Tuning the density of Zr3TiO8 (I-42m) by biaxial strain in the (001) plane

This search looks for the biaxial strain in the (001) plane that gives Zr3TiO8 (I-42m) a density of 5.417 g/cm³, with a tolerance of 0.010 g/cm³. All runs use PET-OMat-S in UPET 0.3.1. Runs are available only at -1, 0, +1 and +2 %.

The run at +2 % comes first and gives 5.349 g/cm³. It is known that stretching a crystal usually lowers its density. The value so far being too low, 0 % was chosen next and gave 5.497 g/cm³.

A straight line through the last two runs reaches the target at about +1.1 %. The nearest available setting, +1 %, gives 5.422 g/cm³. This meets the target of 5.417 g/cm³ within the tolerance, and the search stops after three runs.